## Target mean nearest-neighbour distance for TaNb3S8 (P2/m): a scan over biaxial strain in the (001) plane

This search looks for the biaxial strain in the (001) plane that brings the mean nearest-neighbour distance of TaNb3S8 (P2/m) to 2.439 Å. A deviation of up to 0.001 Å is accepted. All runs use PBE in CP2K 2026.2. Runs were possible only at the settings -1.5, -0.75, 0, +0.75 and +1.5 %.

Run one is at 0 %, with a result of 2.435 Å.

The value obtained so far is too low. Since stretching a crystal usually moves its atoms apart, the search moves to +1.5 %. This run gives 2.444 Å.

By a linear estimate, the target lies at roughly +0.67 %. The run is made at +0.75 %, the nearest available setting. It returns 2.439 Å.

This value meets the target of 2.439 Å within the tolerance. The search is complete.